Using optB88-vdW in CP2K, we calculate the band gap of one candidate after another from 13 sheets that contain hafnium until one comes within 0.040 eV of 0.763 eV.

For each candidate, the mean nearest-neighbour distance is already known from previous calculations. These values are collected below.

```
candidate           form  mean nearest-neighbour distance (Å)
Hf3Se5S         2 layers                                2.625
ZrHfTe2Se2      2 layers                                2.763
ZrHfSe2S2   single layer                                2.597
ZrHfSnS6    single layer                                2.530
HfTiSe4     single layer                                2.611
HfSnSe4     single layer                                2.711
HfSeS           2 layers                                2.588
ZrHfS4          2 layers                                2.554
HfSnO3      single layer                                2.099
Hf3Te2Se3S  single layer                                2.682
HfSe2           4 layers                                2.682
HfTiTe4     single layer                                2.835
ZrHf4TiS12  single layer                                2.512
```

For sheets that contain hafnium, previous results indicate that the band gap is mostly smaller where the mean nearest-neighbour distance is larger. The search makes use of this when choosing the next crystal.

Starting with ZrHf4TiS12, we obtain a band gap of 0.899 eV.

That is too high, so the next candidate is a crystal with a larger mean nearest-neighbour distance: ZrHfSnS6, whose mean nearest-neighbour distance is 2.530 Å. It gives 1.048 eV.

With ZrHfSnS6 the value moved in the wrong direction, which shows that mean nearest-neighbour distance does not decide everything. The search continues. As the result lies above the target, the next choice is ZrHfSe2S2, with a larger mean nearest-neighbour distance of 2.597 Å. It gives 0.760 eV.

This crystal meets the requirement, and the search is complete.